Our task is to find, among 13 crystals of 5 elements, a crystal with a band gap of 3.8 eV, within 0.1 eV. Each candidate is calculated in turn with PBEsol, using CP2K. The starting point for these calculations was a set of structures already relaxed with PBE. For each candidate the mean atomic mass is already known, as the following table shows.

```
candidate      structure  mean atomic mass (u)
CoNiPdPtSi8          R3m                 53.65
Hf4SiGeSn2O16       Pmmm                 54.50
BaSrMgTeO6         F-43m                 47.28
ZrTiSiSnO8         I-4m2                 34.49
BaSrHfNbO6         F-43m                 59.23
CdSiGeSnO7            P1                 40.35
Zn3Hg2Te2Se2S         Cm                104.25
BaSrLi8B4O12        Cmmm                 19.83
YSc2Ga2InN6           C2                 43.09
BaSrZrHfO6         F-43m                 59.07
ZrHfTiSiO8         I-4m2                 39.47
LaTiAlSnO6         F-43m                 42.85
Zr2HfTaNb2N6        P3m1                 67.65
```

Within crystals of 5 elements, earlier results show that a smaller band gap is mostly found together with a higher mean atomic mass, and we let this guide the choice. We start with ZrTiSiSnO8, whose band gap comes out as 2.4 eV. As the last result is too low, we pick BaSrLi8B4O12, whose mean atomic mass of 19.83 u is lower, and find 3.9 eV. This crystal thus meets the target of 3.8 eV within the tolerance, and the search is complete after two runs.